Which of 12 crystals of space group Imma has a band gap of 3.516 eV, to within 0.100 eV? To answer this, candidates are calculated one after another with PBE, using Quantum ESPRESSO. The known values of mean atomic mass for the candidates are collected in the table below.

| candidate | mean atomic mass (u) |
|---|---|
| ZrTaAl4 | 63.4 |
| CoPd | 82.7 |
| ZnCdSiS4 | 47.7 |
| LiCuAu | 89.2 |
| TaW | 182.4 |
| LaGaO3 | 51.3 |
| Y2TaBiO7 | 61.8 |
| BaSnO3 | 60.8 |
| Y2BiSbO7 | 56.4 |
| TiMnZnO4 | 33.2 |
| SrTiO3 | 36.7 |
| CaMgO2 | 24.1 |

Earlier results for crystals of space group Imma show that those with a higher mean atomic mass mostly have a smaller band gap, and this guides the choice of candidates. The search started from ZrTaAl4, for which the calculated band gap is 0.000 eV. As the value is too low, the search moved to a lower mean atomic mass, taking CaMgO2 (24.1 u). The outcome was 3.574 eV. As this agrees with the target of 3.516 eV, the crystal in question is the one sought, found after two runs.